**Finding a crystal with a given electron affinity among films with (010) faces**

A crystal with an electron affinity of 1.75 eV, within 0.10 eV, was sought among 11 films with (010) faces. The electron affinity was calculated for one candidate after another with PBE in CP2K 2026.2. Before these calculations, the structures were relaxed with r2SCAN.

Earlier calculations have already provided the band gap of every candidate. These values are listed here:

```
candidate          crystal structure    film  band gap (eV)
LaLuO3(010)                   P2_1/m   5.6 Å           2.33
NbVO5(010)                        Cm   9.2 Å           1.69
BaCSNCl(010)                  P2_1/m   9.3 Å           4.04
ScAlIn2N4(010)                    Cm   6.8 Å           1.39
Ga2InAs3(010)                 Cmc2_1   7.1 Å           1.09
Al4GaAs5(010)                     Cm   4.0 Å           1.94
Y2O3(010)                       Pccn  18.2 Å           2.13
Al3Ga3Sb2As4(010)                 Cm  18.8 Å           0.60
ScInN2(010)                     Pmmn   6.9 Å           1.27
OsP2(010)                       Pnnm  14.7 Å           0.53
Sr3P4(010)                      Fdd2  12.9 Å           0.95
```

Among films with (010) faces, earlier results indicate that the electron affinity is mostly smaller where the band gap is larger. This served as a guide in the search.

A value of 3.74 eV was obtained for Al4GaAs5(010), the first candidate. The result exceeded the target, and LaLuO3(010), whose band gap was 2.33 eV, was chosen for its larger band gap. It gave 1.33 eV. From a straight line through the last two results, a band gap of about 2.26 eV would be needed. Y2O3(010), with 2.13 eV, is the closest of those left and gave 1.79 eV. A value of 1.79 eV was obtained for Y2O3(010), which meets the target of 1.75 eV. Three runs were needed in all.